The task is to find a pressure for Ca (fcc). At that pressure, the Fermi velocity should be 3.5 ×10⁵ m/s, within 0.1 ×10⁵ m/s. Calculations with PBEsol in VASP answer this. The settings at which a calculation may be performed are restricted to 0, 1, 2 and 4 GPa.

The first run is at 0 GPa. It gives 3.7 ×10⁵ m/s. An end setting was tried first, and the value was too high. The remaining settings all lie on one side of it. Next comes 2 GPa, which gives 3.2 ×10⁵ m/s. A straight line through the last two runs reaches the target at about 0.8 GPa. The nearest available setting is 1 GPa. It gives 3.5 ×10⁵ m/s. The value is close enough to the target. No further runs are needed.